At which share of Ni replaced by Pt does the lattice parameter a of AlNi (CsCl type) reach 2.928 Å, within 0.010 Å? This question is answered by calculations with PBEsol in VASP. Only the settings 0, 25, 75 and 100 % can be used in the calculations.

The first run, at 0 %, gives 2.863 Å. An extreme setting was tried first. Its result falls short of the target, which leaves settings on one side only. Next: 25 %, with 2.924 Å. With this value the target of 2.928 Å is met within the tolerance, and the search is finished.